### MgHgS2 (P-4m2): locating the share of S replaced by Se that yields a chosen lattice parameter a

Using PET-OMat-S+D3(BJ) in UPET 0.3.1, runs on MgHgS2 (P-4m2) are made at several values of share of S replaced by Se until the lattice parameter a comes to 4.31 Å, within 0.01 Å. Calculations could be carried out only at the following settings: 0, 25, 75 and 100 %.

The initial run at 75 % returned 4.26 Å. As the value is too low and the direction is not yet known, a second point was calculated at 0 %. The result was 4.11 Å. A straight line through the last two runs reaches the target at about 100 %. The nearest available setting, 100 %, gave 4.31 Å. The target is thus met within the tolerance, and the search concludes.

The following table lists the runs in the order of their execution.

```
share replaced (%),a (Å)
75,4.26
0,4.11
100,4.31
```